# A target band gap among crystals that contain zinc

Aim: among 12 crystals that contain zinc, find one with a band gap of 2.0 eV, within 0.1 eV. Candidates are calculated one by one with PBE+D3(BJ) in GPAW. Before these calculations, the crystal structures had been relaxed with PBEsol.

The table gives the known mean atomic mass for every candidate.

| candidate | structure | mean atomic mass (u) |
|---|---|---|
| SrZn2SbP | P3m1 | 74.2 |
| CaZn2SbP | Pmmm | 64.7 |
| Zn2CdSe2S | P3m1 | 72.2 |
| Na2ZnSnO4 | P-1 | 36.8 |
| Zn3CdTe4 | Cm | 102.4 |
| ZnCd7S8 | P3m1 | 69.3 |
| Li2Zn2AsP | P-4m2 | 41.8 |
| Zn3P2O8 | P2_1/c | 29.7 |
| ZnHgO2 | P3m1 | 74.5 |
| ZnHg2PbTe4 | Pmm2 | 148.0 |
| ZnO | wurtzite | 40.7 |
| Mg2ZnO3 | Pmmm | 27.0 |

Earlier results for crystals that contain zinc show that a higher mean atomic mass mostly goes with a smaller band gap, which guides the choice.

The search starts with Zn2CdSe2S, which gives 1.2 eV. Since the result falls short of the target, the next candidate is chosen with a lower mean atomic mass. This is Li2Zn2AsP, with a mean atomic mass of 41.8 u, and its calculation yields 1.0 eV. The result for Li2Zn2AsP moved away from the target, against the rule of thumb, so mean atomic mass is not all that counts. The search goes on. To go up, the next choice is Zn3P2O8, whose mean atomic mass of 29.7 u is lower. It gives 3.7 eV. The linear estimate from the last two results is a mean atomic mass of about 37.3 u. The closest remaining candidate is Na2ZnSnO4, at 36.8 u: 2.0 eV. This crystal is the one the search was looking for.